This section traces a search for the biaxial strain in the (001) plane at which the mean nearest-neighbour distance of WO3 (P4/nmm) equals 1.8082 Å, within 0.0010 Å, based on LDA calculations performed in Quantum ESPRESSO 7.5. Calculations are available only at the following settings: -3, -2, -1 and 0 %.

A first calculation at 0 % gives a value of 1.8293 Å. The current value is too high, and the physics offers a clear guide here: stretching a crystal usually moves its atoms apart. Following this, the search turns to −2 %, where the value is 1.8087 Å. With the result now inside the tolerance, the search ends. It required two runs in all.